### Shear strain between [110] and [001] required for a specified minimum direct gap in CdS (zinc blende)

Target: a minimum direct gap of 0.875 eV for CdS (zinc blende), tolerance 0.006 eV. Variable: shear strain between [110] and [001]. Calculations: WC in FLEUR. The geometries used here come from an earlier relaxation with r2SCAN. Only the settings 0, +1.5, +3 and +4.5 % can be run.

The first run, at 0 %, gives 0.924 eV. The first run used an end setting of the range and the result was too high. Only settings on one side remain. The next run uses +1.5 %, which gives 0.894 eV. Drawing a straight line through the last two points puts the target near +2.5 %. The run at +3 %, the closest available setting, gives 0.863 eV. The results for the adjacent settings +1.5 % and +3 % enclose 0.875 eV, yet each lies outside the tolerance. The closest result belongs to +3 % and amounts to 0.863 eV. Joining the two results by a straight line gives an estimate of about +2.4 % for the target.

For reference, the runs described above are tabulated here in chronological order.

\begin{tabular}{lr}
\hline
strain (\%) & minimum direct gap (eV) \\
\hline
0 & 0.924 \\
1.5 & 0.894 \\
3 & 0.863 \\
\hline
\end{tabular}